There are 11 crystals of space group P3m1 that contain nitrogen to choose from, and the one wanted has a Young's modulus of 140.30 GPa, to within 10.00 GPa. Its Young's modulus is found by calculations with MACE-MPA-0 in MACE, done for one candidate after another. The table below lists the formation energy of each candidate, taken from earlier calculations.

| candidate | formation energy (eV/atom) |
|---|---|
| TaCrMo2N4 | -0.57 |
| NiSiN2 | -0.32 |
| ZrHf2C2N | -1.30 |
| Hf3Al2MoN2 | -0.86 |
| Y3Sc2AlN6 | -1.61 |
| Ti5NbC3N3 | -1.27 |
| AlGa2BAs2N2 | -0.25 |
| ZnSiN2 | -0.54 |
| Cr2AlWN4 | -0.55 |
| Al2Ga2PN3 | -0.75 |
| HfNb2V3N6 | -1.11 |

Among crystals of space group P3m1 that contain nitrogen, the Young's modulus has mostly been found to decrease as the formation energy becomes higher in earlier results, so this helped decide which candidate to try next.

The first candidate is Y3Sc2AlN6, and its Young's modulus comes out as 287.89 GPa. This is too high, so the next candidate has a higher formation energy: HfNb2V3N6, with -1.11 eV/atom. It gives 221.16 GPa. The last two results give a straight line. The target lies at a formation energy of about -0.50 eV/atom. Of the candidates left, ZnSiN2 is closest (-0.54 eV/atom). It gives 222.33 GPa. Here the rule of thumb fails, because the result for ZnSiN2 moved away from the target. The formation energy alone does not decide the outcome, so the search continues. Since the result is above the target, a crystal with a higher formation energy is chosen next. This is AlGa2BAs2N2, whose formation energy is -0.25 eV/atom, and it gives 94.35 GPa. A linear estimate points to a formation energy of about -0.35 eV/atom. Among the remaining crystals, NiSiN2 is closest (-0.32 eV/atom). For it, 142.15 GPa is found. This is within the tolerance of the target, so this crystal is the one that was looked for.